The aim was to find which of 12 films with (10-11) faces had an ionisation energy of 8.38 eV, within 0.20 eV. The ionisation energy was calculated for one candidate at a time with HSE06 in the unnamed code.

Values of mean nearest-neighbour distance for all candidates were available from earlier calculations and are tabulated below.

| candidate | crystal structure | film | mean nearest-neighbour distance (Å) |
|---|---|---|---|
| TiZnO3(10-11) | R-3 | 12.5 Å | 1.86 |
| CaSnO3(10-11) | R-3 | 4.5 Å | 2.10 |
| ZnGeO3(10-11) | R-3 | 16.5 Å | 1.85 |
| SrMg2As2(10-11) | P-3m1 | 16.9 Å | 2.76 |
| Sc6TeO12(10-11) | R-3 | 11.8 Å | 1.95 |
| GeO2(10-11) | P3_121 | 6.9 Å | 1.70 |
| MgZn2N2(10-11) | P-3m1 | 7.7 Å | 2.07 |
| SrTa2O6(10-11) | P-31m | 10.4 Å | 1.97 |
| Hf2CN4(10-11) | P-3m1 | 11.3 Å | 1.71 |
| ZrGe2O6(10-11) | P-31m | 12.4 Å | 1.86 |
| MgGeO3(10-11) | R-3 | 8.2 Å | 1.84 |
| CoAs2O6(10-11) | P-31m | 9.1 Å | 1.81 |

For films with (10-11) faces, earlier results indicated that the ionisation energy was mostly lower when the mean nearest-neighbour distance was larger. Candidates were picked on that basis.

For GeO2(10-11), the first candidate, the result was 8.83 eV.

Above target, so the search moved to a larger mean nearest-neighbour distance: CoAs2O6(10-11) (1.81 Å) gave 8.34 eV.

It matched 8.38 eV within the tolerance, which identified it as the crystal looked for. The search took two runs.